# Searching crystals of space group Amm2 for a wanted mean nearest-neighbour distance

Among 14 crystals of space group Amm2, I searched for one with a mean nearest-neighbour distance of 2.71 Å, to within 0.05 Å, calculating candidates one by one with rVV10 in the unnamed plane-wave code.

The mean atomic mass is already known for every candidate and is listed below.

```
candidate  mean atomic mass (u)
ScGaBN3                      28
AlB2Sb3                      69
InB2PN2                      33
InB2N3                       30
ScB3P4                       25
GaBPN                        31
Ru2Br3Cl3                    69
Ag2ICl                       95
Sn2SeS                       87
ScNbSn2F6                    49
Cd2SeS                       84
WMoS6                        59
AlB2PN2                      18
Tl2ICl                      143
```

Among crystals of space group Amm2, a higher mean atomic mass has mostly gone with a larger mean nearest-neighbour distance in earlier results, so I let that guide which candidate to try.

Starting with Tl2ICl, I obtain a mean nearest-neighbour distance of 3.16 Å. The result is too high. Next is Ag2ICl, whose mean atomic mass is lower at 95 u, and it gives 2.92 Å. Going by a straight line through the last two results, the target lies near a mean atomic mass of 53 u. The closest remaining candidate is ScNbSn2F6, at 49 u, which gives 2.23 Å. The last two results define a straight line that reaches the target at a mean atomic mass of about 81 u. Of the candidates not yet calculated, Cd2SeS (84 u) is closest, and its result is 2.72 Å. I stopped here, since this crystal fits the target of 2.71 Å.